We search among 12 films that contain silicon for a crystal with a work function of 3.93 eV, within 0.03 eV. We calculate the work function for one candidate at a time with PBEsol in VASP. For each candidate, the mean nearest-neighbour distance is known from earlier calculations, as the following table shows.

| candidate | crystal structure | film | mean nearest-neighbour distance (Å) |
|---|---|---|---|
| NbIrSi(001) | Pnma | 7.3 Å | 2.4645 |
| Co2CuSi3(111) | – | 12 Å, Cu at the surface | 2.2677 |
| NbSiAs(100) | P4/nmm | 3.5 Å | 2.5054 |
| PtIrSiGe(010) | P2_1/m | 3.6 Å | 2.3563 |
| HfTiSi(001) | Cmcm | 10.7 Å | 2.6397 |
| HfSi2(001) | Cmcm | 3.6 Å | 2.4928 |
| CoPtSiGe(100) | P2_1 | 14.3 Å | 2.3544 |
| SiC3(11-20) | R3m | 7.1 Å | 1.5830 |
| Ni2Si(010) | Pnma | 3.7 Å | 2.3358 |
| TaWMo2Si8(010) | Cmm2 | 3.9 Å | 2.4839 |
| NiPdSi2(001) | P2_1/m | 11.7 Å | 2.3068 |
| Si7C(11-20) | R3m | 5.5 Å | 2.1667 |

The choice of candidates follows a trend seen in earlier results for films that contain silicon. In these, a larger mean nearest-neighbour distance usually comes with a smaller work function.

We start with Si7C(11-20) and obtain a work function of 5.01 eV. To bring the value down, we move to HfTiSi(001), which has a larger mean nearest-neighbour distance (2.6397 Å). Its result is 3.92 eV. The crystal thus meets the target of 3.93 eV, and no further candidate is needed.